We searched for the strain along [0001] under uniaxial stress that brought the volume per atom of MgBe2N2 (P-3m1) to 7.78 Å³, to within 0.01 Å³, using TPSS calculations in VASP 6.6.1. Only a fixed set of settings was available for the simulations: -1, -0.5, 0, +0.5 and +1 %.

Starting at -0.5 %, the calculation returned 7.69 Å³.

The value so far was too low. Since stretching a crystal usually gives it more volume, the next run used 0 %, which gave 7.72 Å³.

Fitting a straight line to the last two runs gave an estimate of about +1.00 %. The closest available setting was +1 %, and it yielded 7.78 Å³.

This result fell within the tolerance, so no further runs were needed. In all, the search took three runs.

The table below lists every run described above, in the order in which it was made.

```json
[
  {"strain (%)": -0.5, "volume per atom (Å³)": 7.69},
  {"strain (%)": 0, "volume per atom (Å³)": 7.72},
  {"strain (%)": 1, "volume per atom (Å³)": 7.78}
]
```